Let's find which share of Sn replaced by Pb brings the density of Sn3O4 (P2_1/c) to 8.385 g/cm³, within 0.100 g/cm³. The calculations use rev-vdW-DF2 in VASP 6.6.1. Runs exist for 0, 16.7, 66.7, 83.3 and 100 %. Those are the only settings we can pick from.

Our first setting is 0 %, and it gives 5.936 g/cm³. So the opening run was at the edge of the range, and it gave too low a value. There is no room to go further out, which means every remaining candidate is on one side. We take 66.7 % next and get 7.802 g/cm³. If we draw a straight line through the last two runs, it reaches the target at about 88 %. The nearest setting we can use is 83.3 %, and that gives 8.365 g/cm³. This result is within the tolerance, which ends the search.